### Finding the biaxial strain in the (0001) plane that gives Zr2W2C3 (R3m) a target mean nearest-neighbour distance

At what biaxial strain in the (0001) plane does Zr2W2C3 (R3m) reach a mean nearest-neighbour distance of 2.193 Å, within 0.001 Å? I worked it out with PET-OMat-S calculations in UPET. I can only run the calculations at -0.5, 0, +0.5 and +1 %, so the answer has to come from one of those settings.

I started at +1 % and got 2.203 Å.

The result so far is too high, and stretching a crystal usually moves its atoms apart. That points to 0 %, and the run there gave 2.196 Å.

A straight line through the last two runs reaches the target at about -0.43 %. The nearest setting I can use is -0.5 %, which gives 2.193 Å.

That meets the target within the tolerance, after three runs.